The task is to find which of 10 crystals that contain magnesium has a minimum direct gap of 3.58 eV, within 0.20 eV. Single-candidate runs with WC in GPAW are used. All structures had been relaxed with r2SCAN before these calculations.

The following table gives the mean atomic mass, known beforehand, for every candidate.

```
candidate,mean atomic mass (u)
Mg2SiH2O5 (Imm2),16
MgS (P6_3mc),28
MgHgTeSe (R3m),108
Mg3Hf2O7 (Cmc2_1),45
CsMg4P3 (P4/mmm),40
LaLuMgO4 (Aem2),57
MgZn2Te3 (P3m1),90
Mg3Zn3Cd2O8 (Cm),39
MgZrO3 (P4mm),33
Mg3ZnO4 (P4/mmm),25
```

The selection uses a trend seen in earlier results for crystals that contain magnesium: a higher mean atomic mass mostly comes with a smaller minimum direct gap. Starting with MgS gives 3.30 eV. The value is below the target. The next candidate, Mg3ZnO4, has a lower mean atomic mass (25 u) and gives 3.59 eV. With a deviation from 3.58 eV inside the tolerance, this crystal is the one sought.